# Screening crystals that contain sulfur by density

Using SIESTA with PBEsol, the density is calculated for one candidate at a time, to find which of 16 crystals that contain sulfur has a value of 5.351 g/cm³, within 0.100 g/cm³. For every candidate, the mean atomic mass is already available, as shown below.

```
candidate           mean atomic mass (u)
Ge4SnSe3S2 (R-3m)                   71.0
LiVCu2S4 (P-42m)                    39.2
Mg2SeS (C2/c)                       39.9
CdHgTeS (Pmm2)                     118.2
HfSnS4 (Cmmm)                       70.9
YS (rock salt)                      60.5
HfSeS (Cm)                          96.5
Sn4PbS5 (I4/mmm)                    84.2
LiYS2 (I-42d)                       40.0
LaMnPS (P4/nmm)                     64.2
Zr2SN2 (P6_3/mmc)                   48.5
Ag2GePbS4 (C2/m)                    78.0
ZnSn2Pb3S6 (P4mm)                   93.1
Cd4TeSeS2 (I-4)                     90.0
Mg2ZnSe2S (Cmc2_1)                  50.7
Zn2GaAgS4 (Pmn2_1)                  54.6
```

For crystals that contain sulfur, previous calculations suggest that a higher mean atomic mass usually goes together with a higher density. The search made use of this trend.

Starting with Mg2SeS, the density comes out as 3.458 g/cm³. This is too low, so the next candidate has a higher mean atomic mass: Ge4SnSe3S2, with 71.0 u. It gives 5.353 g/cm³. This result is close enough to the target of 5.351 g/cm³, so the search ends with this crystal after two runs.